At which pressure does NaCl (rock salt) attain a mean nearest-neighbour distance of 2.73 Å (tolerance 0.01 Å)? This is addressed with PBE calculations performed in GPAW. Calculations are available only at the following settings: 0, 1, 2, 3 and 4 GPa.

An initial run at 2 GPa gives 2.77 Å. It is known that pressure usually brings the atoms closer together. As the value so far is too high, the search moves to 3 GPa, which gives 2.75 Å. From a straight line through the last two runs, the target lies at about 4.0 GPa. The run at 4 GPa, the closest available setting, gives 2.73 Å. This lies within the tolerance, and the search ends.